# Finding the biaxial strain in the (0001) plane at which Mg2AsCl (P3m1) attains a chosen density

This section concerns the biaxial strain in the (0001) plane needed for the density of Mg2AsCl (P3m1) to reach 3.000 g/cm³, within a tolerance of 0.010 g/cm³. I ran PBEsol calculations in VASP 6.6.1 at successive settings. Calculations can be carried out only at the following settings: -2.4, -1.2, 0, +1.2 and +2.4 %.

The initial calculation at +2.4 % resulted in 2.788 g/cm³. It is known that stretching a crystal usually lowers its density. As my value so far was too low, I moved to +1.2 %, where the calculation gave 2.837 g/cm³.

A straight line through the last two runs reaches the target at about -2.8 %. The nearest available setting is -2.4 %, which gave 2.993 g/cm³. This lies within the tolerance around the target of 3.000 g/cm³, so I ended the search after three runs.